## Candidate selection for a required shear modulus among crystals of the CsCl type

We require a crystal, from 11 crystals of the CsCl type, whose shear modulus is 117 GPa (tolerance 4 GPa). Each candidate is calculated in turn with VASP 6.6.1 at the PBEsol level.

For each candidate, the volume per atom from previous calculations is tabulated below.

```
candidate  volume per atom (Å³)
CsBr                       38.3
SrCa                       45.4
CrMo                       13.3
BeRh                       10.4
MgAu                       17.3
NiCu                       10.8
KBr                        30.5
LuPd                       19.5
LaTe                       29.0
ZnCo                       11.4
RbBr                       33.8
```

Past results for crystals of the CsCl type suggest that a larger volume per atom mostly means a lower shear modulus, and this is used to guide the search.

We began with SrCa, which gives 6 GPa. This is below the target, so a crystal with a smaller volume per atom was chosen next: ZnCo, whose volume per atom is 11.4 Å³. It gives 70 GPa. The value falls short of the target. We therefore moved to BeRh, whose volume per atom is smaller at 10.4 Å³, and obtained 114 GPa. That identifies the crystal sought. The search is complete after three runs.